Determination of the strain along [111] under uniaxial stress that sets the mean nearest-neighbour distance of Li2AuSb (F-43m)

Target: a mean nearest-neighbour distance of 2.814 Å for Li2AuSb (F-43m), within 0.001 Å. Variable: strain along [111] under uniaxial stress. Method: PBEsol in VASP 6.6.1. The available settings are restricted to 0, +0.8, +1.6 and +2.4 %.

Run 1 is made at 0 %. Result: 2.818 Å.

Because the starting setting lies at the edge of the range and its result is too high, the remaining settings all lie on one side. Of these, +0.8 % is run next and yields 2.815 Å.

With this result inside the tolerance of the target, the search is complete.